**Which share of Co replaced by Ru gives Co3Ni2Si10 (Immm) the wanted lattice parameter a**

This search sought the share of Co replaced by Ru giving Co3Ni2Si10 (Immm) a lattice parameter a of 3.797 Å, within 0.002 Å. All runs used PBE with Quantum ESPRESSO. Runs were possible only at 0, 33.3, 66.7 and 100 %.

A first calculation at 100 % returned 3.835 Å. The search opened at an extreme setting. The value there exceeded the target, so the next run moved inward to 33.3 %, which yielded 3.811 Å. The result moved toward the target but fell short. A run further on, at 0 %, gave 3.796 Å. That met the target of 3.797 Å within the tolerance, which closed the search. The runs, interpolated, gave about 2.2 % as the setting for exactly 3.797 Å.